For GaInP2 (P3m1), the strain along [0001] under uniaxial stress is sought at which the phonon-limited electron mobility at 300 K along the stress equals 2452.8 cm²/(V s) to within 100.0 cm²/(V s). The calculations use PBEsol in Quantum ESPRESSO. The mobility also draws on other calculations: HSE06 bands from VASP, and GGA electron–phonon couplings from Quantum ESPRESSO. Calculations are possible at 0, +1.2, +2.4 and +3.6 % and at no other settings.

Starting at 0 %, the result is 1508.1 cm²/(V s). The first value, obtained at the extreme setting, falls short of the target. Only one side is left open, and the next run, with +1.2 %, gives 2165.9 cm²/(V s). Going further in the same direction, to +3.6 %, gives 3278.3 cm²/(V s). The runs at +1.2 % and +3.6 % lie on either side of the target. The next run, at +2.4 %, gives 2816.5 cm²/(V s). Neither +1.2 % nor +2.4 % gives a result within the tolerance, although the target of 2452.8 cm²/(V s) lies between them and no setting exists between the two. Of these, +1.2 % is closer, with 2165.9 cm²/(V s). By a straight line between the two results, the target would be reached at about +1.7 %.